Finding the strain along [100] under uniaxial stress that gives WC (Cmcm) a set density

At which strain along [100] under uniaxial stress does the density of WC (Cmcm) come to 14.755 g/cm³, within 0.010 g/cm³? We find out with SevenNet-l3i5 in SevenNet 0.13.0. Only a fixed set of settings is available: -3.6, -2.4, -1.2 and 0 %.

At 0 % the calculation gives 14.707 g/cm³. Physics points the way here: stretching a crystal usually lowers its density. With the value too low, we pick -2.4 %. The result is 14.834 g/cm³. The last two runs give a linear estimate of about -0.9 %. We choose -1.2 %, the closest setting, and find 14.762 g/cm³. We are within the tolerance now, and the search stops after three runs.